Find the strain along [1-100] under uniaxial stress that brings the density of Ga3InSe3S (P3m1) to 4.87 g/cm³ within 0.01 g/cm³. Calculations use PET-MAD-S 1.6+D3(BJ) in UPET 0.3.1. We may carry out runs at 0, +1.5, +3 and +4.5 % and at no intermediate or additional settings.

Run 1 at 0 %: 4.98 g/cm³. The value so far is too high. Since stretching a crystal usually lowers its density, the next setting to try is +3 %, which gives 4.90 g/cm³.

Linearly, the target would lie at about +4.1 %. The closest setting available is +4.5 %. It gives 4.87 g/cm³. That lies within the tolerance, and the search is complete after three runs.